Which of these 9 crystals that contain manganese has a Fermi velocity of 4.0 ×10⁵ m/s, within 0.2 ×10⁵ m/s? I calculated the Fermi velocity one candidate at a time with PW91 in FLEUR MaX-R8.1. These runs start from structures that PBEsol had already relaxed.

The mean atomic mass is already known for each candidate:

| candidate | structure | mean atomic mass (u) |
|---|---|---|
| MnMo | Cmmm | 75.44 |
| MnRu2Ge | Heusler | 82.43 |
| ScZrVMn | Pmmm | 60.52 |
| MnPd2Ge | Heusler | 85.10 |
| MnAgPtSn | F-43m | 119.15 |
| MnAlAgPt | F-43m | 96.22 |
| Mn2TeS | P3m1 | 67.38 |
| MnFe3 | Pmm2 | 55.62 |
| MnAu3 | Cmmm | 161.46 |

The choice leans on earlier results for crystals that contain manganese, where a higher mean atomic mass has mostly meant a higher Fermi velocity.

Starting with MnRu2Ge, the calculated Fermi velocity is 3.0 ×10⁵ m/s. Too low. Going to a higher mean atomic mass, I picked MnAlAgPt (96.22 u), which gives 6.3 ×10⁵ m/s. The last two results, joined by a straight line, point to a mean atomic mass of about 86.61 u. Among the candidates left, MnPd2Ge is nearest, with 85.10 u, and gives 5.7 ×10⁵ m/s. Nothing found after three runs. The goal was 4.0 ×10⁵ m/s, and the results point to a mean atomic mass somewhere between 82.43 u and 85.10 u. No candidate left to try sits in that range. The nearest value came from MnRu2Ge, with 3.0 ×10⁵ m/s.